### Locating the share of Mg replaced by Ba at which MgS (rock salt) attains a prescribed mean nearest-neighbour distance

We ask what share of Mg replaced by Ba brings the mean nearest-neighbour distance of MgS (rock salt) to 2.9803 Å, allowing a deviation of 0.0300 Å. The answer is sought through calculations with PBEsol in Quantum ESPRESSO 7.5. The search is confined to the settings 0, 25, 50, 75 and 100 %, since these are the only ones at which a run can be made.

The search opens with a run at 0 %, which gives 2.5902 Å. The search began at an end of the available settings, where the result proved too low. With every remaining option on the opposite side, the natural next step was 25 %, and it produced 2.8174 Å.

The last two runs, joined by a straight line, suggest that the target is reached at about 43 %. We therefore take 50 %, the nearest setting, and obtain 2.9603 Å. That is close enough to 2.9803 Å, so no further run is needed.